LaCo3B4O12 (R32): adjusting biaxial strain in the (0001) plane to obtain a required band gap

The band gap of LaCo3B4O12 (R32) is to be brought to 0.57 eV, within 0.01 eV, by adjusting the biaxial strain in the (0001) plane. All runs use PBEsol in VASP. The admissible settings are limited to 0, +1, +2 and +3 %.

At 0 %, the initial calculation yields 0.68 eV.

An extreme setting was used for the first run, and the resulting value exceeded the target. The remaining settings all lie on one side of it. Of these, +2 % came next and gave 0.57 eV. With this result inside the tolerance, the search stops.